## Maximum zone-centre phonon frequency without LO shift among crystals of space group Amm2

The task is to find, among 15 crystals of space group Amm2, one with a maximum zone-centre phonon frequency without LO shift of 757 cm⁻¹, within 40 cm⁻¹. Candidates are calculated one by one with GFN1-xTB in tblite. The mean atomic mass is known for every candidate. It is given below:

| candidate | mean atomic mass (u) |
|---|---|
| GaB5As2N4 | 27.5 |
| Ga3InP4 | 56.0 |
| GaB5P2N4 | 20.1 |
| Al4AsP3 | 34.5 |
| TiSi3C4 | 22.5 |
| SiGe7 | 67.1 |
| In4SbAs2P | 95.2 |
| Ga4SbAs3 | 78.2 |
| In8As5P3 | 86.6 |
| Si5Sn | 43.2 |
| In3TlAs3P | 100.6 |
| In4SbAsP2 | 89.7 |
| Ge7C | 65.1 |
| Ge7Pb | 89.5 |
| B4BiP3 | 43.1 |

We rely on a trend seen in crystals of space group Amm2. There, the maximum zone-centre phonon frequency without LO shift is mostly lower when the mean atomic mass is higher. The trend applies only to crystals of space group Amm2. Al4AsP3 is calculated first and gives 384 cm⁻¹. Too low. Next comes TiSi3C4, whose mean atomic mass is lower at 22.5 u. Its result is 734 cm⁻¹. That is within the tolerance. The answer is TiSi3C4, with 734 cm⁻¹.